### Candidates for a target mean nearest-neighbour distance among crystals that contain gallium

Among 9 crystals that contain gallium, one with a mean nearest-neighbour distance of 2.7822 Å, within 0.0400 Å, is sought. Calculations use PET-OMAD-S in UPET, one candidate per run.

For guidance, the already known mean atomic mass of the candidates is tabulated below.

| candidate | mean atomic mass (u) |
|---|---|
| GaN (WC type) | 41.9 |
| GaIn2SbP2 (P3m1) | 80.5 |
| Hf3Ga2Cu4 (P-62m) | 103.2 |
| Ga3InB2N6 (P3m1) | 35.8 |
| TiGaAu2 (Heusler) | 127.9 |
| GaB2SbN2 (P3m1) | 40.2 |
| MgGaAgPt (F-43m) | 99.2 |
| Al2GaIn4P7 (R3m) | 57.1 |
| GaPb (I-4m2) | 138.5 |

For crystals that contain gallium, earlier results show that those with a higher mean atomic mass mostly have a larger mean nearest-neighbour distance. The next candidate is chosen on this basis.

GaN is calculated first. Its mean nearest-neighbour distance is 2.1559 Å. The last value is too low. Moving to a higher mean atomic mass, the next candidate is Hf3Ga2Cu4, with 103.2 u. It gives 2.5143 Å. To raise the value, a crystal with a higher mean atomic mass is taken: TiGaAu2, at 127.9 u. Its result is 2.7623 Å. This is the crystal sought, and the search ends.